The goal is a mean nearest-neighbour distance of 2.5810 Å for MoTeSe (single layer), within 0.0005 Å, by adjusting the strain along the line at right angles to a shortest lattice vector under uniaxial stress. The runs below were done with PET-OMAD-S in UPET. Only the following settings can be run: -1.2, 0, +1.2 and +2.4 %.

At -1.2 % the result is 2.5768 Å.

So far the result is too low, and because stretching a crystal usually moves its atoms apart, the search moves to 0 %. That run gives 2.5807 Å.

This result is close enough to 2.5810 Å, and the search ends after two runs.